The question now is which of 11 crystals of space group R3m that contain antimony has a maximum zone-centre phonon frequency without LO shift of 332.30 cm⁻¹, to within 9.00 cm⁻¹. I calculate the maximum zone-centre phonon frequency without LO shift with r2SCAN in the unnamed code, one candidate at a time. Here is the mean nearest-neighbour distance of each candidate, as found in earlier calculations.

| candidate | mean nearest-neighbour distance (Å) |
|---|---|
| Ga5Sb3P2 | 2.48 |
| GaBSb2 | 2.38 |
| Al5Sb3P2 | 2.49 |
| GaInSbN | 2.19 |
| Al7Sb6As | 2.63 |
| In7Sb6As | 2.79 |
| AgSbS2 | 2.57 |
| AlGa3InSb5 | 2.67 |
| Al7Sb2As2P3 | 2.45 |
| Al4Sb3As | 2.59 |
| Al2Ga3Sb5 | 2.66 |

Within crystals of space group R3m that contain antimony, earlier results point to a trend: the mean nearest-neighbour distance and the maximum zone-centre phonon frequency without LO shift mostly move in opposite directions. I choose the next candidate with this in mind.

1. I start with AlGa3InSb5, whose maximum zone-centre phonon frequency without LO shift comes out at 321.65 cm⁻¹.
2. The value falls short, so I look for a smaller mean nearest-neighbour distance and pick Al2Ga3Sb5, at 2.66 Å. Its result is 328.70 cm⁻¹.

That is within the tolerance, so this is the crystal I was looking for.